Target: an in-plane stress of 6.0 GPa for ZnAl2O4 (spinel), to within 0.7 GPa. Variable: biaxial strain in the (001) plane. Calculations: PBEsol, GPAW. Calculations are available only at -2.4, -1.2, +1.2 and +2.4 %.

Starting at -2.4 %, the value obtained is -7.1 GPa. The result is too low. The next setting, -1.2 %, was taken on the side indicated by the fact that more stretching needs more tensile stress. It gave -3.4 GPa.

A straight line through the last two runs reaches the target at about +1.8 %. The nearest available setting is +2.4 %, which gives 6.2 GPa. This meets the target within the tolerance. No further runs were made.